The task is to find, among 16 crystals of space group R-3m that contain tin, one whose mean nearest-neighbour distance is 3.20 Å, within 0.03 Å. Candidates are calculated one after another with LDA in CP2K. The table below gives the known mean atomic mass of every candidate.

```
candidate,mean atomic mass (u)
ZrSn3Se8,89.9
Sn2SeS,87.1
CdSnS2,73.8
Co3Sn2S2,68.3
GeSnSb4Te8,121.4
SnB3,37.8
Ni3Sn2S2,68.2
ZrSn3Te8,122.3
Ga3Sn5,100.3
Cd4SnTe5,120.6
SnSb2Te2Se2,110.8
GeSn,95.7
Sn5Se4S,94.1
ZrSn3S8,58.7
ZnSnN2,53.0
Si4Sn,46.2
```

The choice is guided by earlier results for crystals of space group R-3m that contain tin, where a higher mean atomic mass mostly went along with a larger mean nearest-neighbour distance.

1. First up is ZrSn3S8, which gives 2.55 Å.
2. The result is below the target, which points to a crystal with a higher mean atomic mass. For Ga3Sn5, with a mean atomic mass of 100.3 u, the value obtained is 3.19 Å.

That matches the target within the tolerance. This crystal is the one we were looking for.